Which of 11 crystals of two elements has a density of 9.35 g/cm³, within 0.20 g/cm³? The density is calculated for one candidate at a time with PBE in VASP. Known beforehand is the mean atomic mass of every candidate:

```
candidate           mean atomic mass (u)
SiS4 (I-43m)                          31
BeTe (zinc blende)                    68
Al2Pt (P4mm)                          83
PtBr (wurtzite)                      137
Ca2O3 (Pn-3m)                         26
Be4C (I422)                           10
BaAs7 (Fm-3m)                         83
AsTe2 (C2/m)                         110
VSi2 (P6_422)                         36
BP (R-3m)                             21
SiGe2 (fluorite)                      58
```

Among crystals of two elements, those with a higher mean atomic mass mostly have a higher density. Earlier results show this. The search uses it.

VSi2 goes first and gives 4.64 g/cm³. The result lies below the target. Next is PtBr, with a higher mean atomic mass of 137 u. It gives 9.30 g/cm³. This crystal is the one sought. No further candidates need checking.